There are 9 crystals that contain gallium to choose from. The target is an entropy at 298 K of 33.1 J/(K·mol of atoms), with a tolerance of 0.5 J/(K·mol of atoms). The candidates are calculated one after another with PBEsol in VASP.

The following table gives the mean atomic mass of each candidate, which is already known.

| candidate | structure | mean atomic mass (u) |
|---|---|---|
| Ga2AsN | P-4m2 | 57.09 |
| SrGa2H2 | P-3m1 | 45.82 |
| Ga2HgS4 | I-4 | 66.90 |
| GaRu | CsCl type | 85.40 |
| GaAs | zinc blende | 72.32 |
| Ga2InSb3 | Imm2 | 103.26 |
| GaNi | CsCl type | 64.21 |
| GaIn2N3 | P-3m1 | 56.90 |
| Ga2SbAs | R3m | 84.03 |

Earlier results for crystals that contain gallium show a trend. Those with a higher mean atomic mass mostly have a higher entropy at 298 K. We use this to guide the choice.

First, Ga2InSb3 is calculated. The result is 40.8 J/(K·mol of atoms).

This result is too high. So the next candidate should have a lower mean atomic mass. I chose Ga2SbAs, with a mean atomic mass of 84.03 u. It gives 36.0 J/(K·mol of atoms).

The last two results define a straight line. On this line, the target lies at a mean atomic mass of about 72.41 u. The next candidate is GaAs, with 72.32 u. It gives 33.0 J/(K·mol of atoms).

This crystal meets the target. No further candidates need to be checked.